Finding the biaxial strain in the (0001) plane that gives In2AsP (R3m) the wanted mean nearest-neighbour distance

We looked for the biaxial strain in the (0001) plane at which the mean nearest-neighbour distance of In2AsP (R3m) comes to 2.556 Å, give or take 0.002 Å. All runs were done with PBEsol in GPAW. Runs exist for -2, -1, 0, +1 and +2 % and for no other settings.

A first calculation at -2 % comes out at 2.548 Å.

The value so far is too low. Since stretching a crystal usually moves its atoms apart, the next setting to try is 0 %, which gives 2.566 Å.

Drawing a straight line through the last two results puts the target near -1.1 %. The nearest setting we can use is -1 %, with a result of 2.557 Å.

This is close enough to the target of 2.556 Å, and the search ends after three runs.

The table below lists every run from the text above, from first to last.

```
strain (%)  mean nearest-neighbour distance (Å)
-2                                        2.548
0                                         2.566
-1                                        2.557
```